We want to find, among 10 crystals of space group Fm-3m, one with a Young's modulus of 64.06 GPa (within 8.00 GPa). Each candidate is calculated in turn using PBE in the unnamed code. Here is the mean nearest-neighbour distance for each candidate, taken from earlier calculations:

| candidate | mean nearest-neighbour distance (Å) |
|---|---|
| Fe8CN | 2.0446 |
| SrSn2PbO6 | 2.2281 |
| K2WCl6 | 2.6393 |
| Rb2WCl6 | 2.6602 |
| Cs2WCl6 | 2.6915 |
| AgAu7 | 2.9378 |
| Y2Sc6CN | 2.5139 |
| BaSrHf2O6 | 2.2626 |
| BaCaRu2O6 | 2.1550 |
| Rb2TaCl6 | 2.6936 |

In crystals of space group Fm-3m, the mean nearest-neighbour distance and Young's modulus have tended to move in opposite directions in earlier results: a larger mean nearest-neighbour distance mostly means a lower Young's modulus. That guides the search.

The first candidate, BaCaRu2O6, gives 200.61 GPa.

This is too high. Going to a larger mean nearest-neighbour distance leads to K2WCl6, at 2.6393 Å, which gives 14.99 GPa.

Drawing a straight line through the last two points, the target corresponds to a mean nearest-neighbour distance near 2.5113 Å. The nearest remaining crystal is Y2Sc6CN (2.5139 Å), which gives 62.73 GPa.

This crystal matches the target within tolerance, which ends the search.